Which of 9 crystals of space group Pm-3n reaches a density of 10.3 g/cm³, within 0.2 g/cm³? Candidates are calculated one after another with r2SCAN in VASP. Each candidate's mean atomic mass is known in advance:

<table>
<tr><th>candidate</th><th>mean atomic mass (u)</th></tr>
<tr><td>Nb3Ir</td><td>117.73</td></tr>
<tr><td>Mo3Sn</td><td>101.64</td></tr>
<tr><td>Ti3Pt</td><td>84.67</td></tr>
<tr><td>Ta3Sn</td><td>165.39</td></tr>
<tr><td>V3Sn</td><td>67.88</td></tr>
<tr><td>Nb3Ge</td><td>87.84</td></tr>
<tr><td>Cr3Rh</td><td>64.72</td></tr>
<tr><td>Nb3Sn</td><td>99.36</td></tr>
<tr><td>V3Co</td><td>52.94</td></tr>
</table>

Earlier results for crystals of space group Pm-3n mostly pair a higher mean atomic mass with a higher density. The next candidate is chosen on that basis. The first candidate is V3Co, with a density of 7.1 g/cm³. To raise the value, Nb3Sn (mean atomic mass 99.36 u, so higher) is tried: 8.9 g/cm³. Nb3Ir follows, chosen for its higher mean atomic mass of 117.73 u. Result: 11.5 g/cm³. Linear estimate: mean atomic mass near 109.25 u. The nearest remaining candidate, Mo3Sn at 101.64 u, gives 10.2 g/cm³. The result lies within the tolerance, so the search stops at this crystal.